This search looks for the biaxial strain in the (010) plane that brings the maximum zone-centre phonon frequency without LO shift of VW3 (Cmmm) to 250.9 cm⁻¹ within 1.0 cm⁻¹, using the unnamed plane-wave code with PBEsol. The set of settings that can be run is fixed to 0, +0.8, +1.6 and +2.4 %.

To begin, we calculate at +0.8 %. The result is 266.9 cm⁻¹.

That is too high, and one run does not tell us which way to go, so we try 0 % next. It gives 276.2 cm⁻¹.

From the last two runs, a linear estimate lands at about +2.18 %. The closest setting we have is +2.4 %. There the value is 251.4 cm⁻¹.

This is within the tolerance of the target, so the search stops here.